For InCl (single layer), the share of Cl replaced by Br is varied until the lattice parameter a comes within 0.010 Å of 4.267 Å. All runs use PBEsol in VASP. The choice of setting is limited to 0, 25, 50, 75 and 100 %.

First run: 4.489 Å at 100 %.

The first run sat at the edge of the available settings. It came out too high. Settings on only one side are left to try. The run with 75 % gives 4.447 Å.

The direction was right, the distance too short. A run at 50 % gives 4.394 Å.

The last change moved the value the right way. Going further, to 25 %, gives 4.336 Å.

Not far enough yet. The next setting is 0 %, further in the same direction. It gives 4.271 Å.

This lies close enough to the target of 4.267 Å. The search stops after five runs.